### Minimum direct gap of Mg3Zn2CdO6 (P3m1) tuned by pressure

The question was at which pressure the minimum direct gap of Mg3Zn2CdO6 (P3m1) came to 1.64 eV, within 0.01 eV. This was answered by PBE+D3(BJ) calculations in CP2K 2026.2. Structures used here came from an earlier relaxation with PBEsol. We could run the calculations at 0, 2.5, 5 and 7.5 GPa, and at no other settings.

A first calculation at 0 GPa gave 1.58 eV. The first run had used a setting at one end of the range, and its result was too low. Only settings on one side were left, so 5 GPa came next. It gave 1.69 eV. The last two results, joined by a straight line, put the target near 2.7 GPa. The next run was at 2.5 GPa, the closest available, and gave 1.64 eV. The result lay within the tolerance, so the search stopped there.

Runs, in the order made:

| pressure (GPa) | minimum direct gap (eV) |
|---|---|
| 0 | 1.58 |
| 5 | 1.69 |
| 2.5 | 1.64 |